Task: find the strain along [111] under uniaxial stress at which the maximum zone-centre phonon frequency without LO shift of AlAs (zinc blende) reaches 355.81 cm⁻¹, within 0.80 cm⁻¹. Calculations with PBEsol in VASP answer this. Runs are possible only at -3, -2, -1 and 0 %.

At −2 %, the first result is 360.89 cm⁻¹.
Above target. A second run at −1 % is needed to see the direction, and it gives 357.38 cm⁻¹.
Going the same way, the search continues at 0 %. Result: 353.42 cm⁻¹.
With −1 % and 0 % adjacent and the target of 355.81 cm⁻¹ between their results, the search can go no further. Each misses the tolerance. The closer one is −1 %, giving 357.38 cm⁻¹. A line through both results meets the target at about −0.6 %.